Goal: a density of 6.518 g/cm³ (within 0.010 g/cm³) for Ga2O3 (R-3c), to be reached by adjusting the biaxial strain in the (0001) plane. All runs used PBEsol in VASP. We could run the calculations at -1.6, -0.8, 0, +0.8 and +1.6 %, and at no other settings.

A first calculation at 0 % gave 6.394 g/cm³.
Result too low. Because stretching a crystal usually lowers its density, the search moved to -1.6 %, which returned 6.522 g/cm³.
The search ended here, since the result was inside the tolerance. Total: two runs.